**Searching crystals of space group P2/m for a crystal with a given maximum zone-centre phonon frequency without LO shift**

The search covers 10 crystals of space group P2/m and stops at one whose maximum zone-centre phonon frequency without LO shift is 152.1 cm⁻¹, within 20.0 cm⁻¹. Calculations use PET-OMat-S in UPET, one candidate per run. The following table lists the bulk modulus for each candidate, taken from earlier calculations.

| candidate | bulk modulus (GPa) |
|---|---|
| TiTaNb2C4 | 284.4 |
| Fe5Co2Ni3 | 156.0 |
| FeNiPd2 | 121.1 |
| Sc7AlN8 | 196.9 |
| HfTi2MoC4 | 264.6 |
| TiTa2VB4 | 217.9 |
| BaMgCd4Sb4 | 36.5 |
| Zr3HfCu2 | 104.7 |
| HfNb5 | 148.9 |
| In6CoCu2Pd3 | 88.8 |

In crystals of space group P2/m, the maximum zone-centre phonon frequency without LO shift is mostly higher when the bulk modulus is higher, as earlier results show. The search uses this trend to pick candidates. The first run, for HfTi2MoC4, yields a maximum zone-centre phonon frequency without LO shift of 727.0 cm⁻¹. The result is too high, so the next candidate has a lower bulk modulus: In6CoCu2Pd3, with 88.8 GPa. It gives 231.7 cm⁻¹. The last two results define a straight line that meets the target at a bulk modulus of about 60.5 GPa. The nearest remaining candidate, BaMgCd4Sb4 at 36.5 GPa, yields 146.7 cm⁻¹. This crystal meets the target of 152.1 cm⁻¹, found after three runs.